## Adjusting the biaxial strain in the (10-10) plane to obtain a chosen volume per atom for AlN (wurtzite)

This study searches for the biaxial strain in the (10-10) plane that brings the volume per atom of AlN (wurtzite) to 10.525 Å³, to within 0.010 Å³, using MACE-MPA-0 calculations in MACE. Runs can be performed at -1, -0.5, 0, +0.5 and +1 %, and at no settings in between.

A first calculation at 0 % returns 10.677 Å³. At this point the result is too high. It is known that stretching a crystal usually gives it more volume. This points the search toward -1 %, where the value is 10.530 Å³. At -1 %, the calculation gives 10.530 Å³, which meets the target of 10.525 Å³. In total, two runs were needed.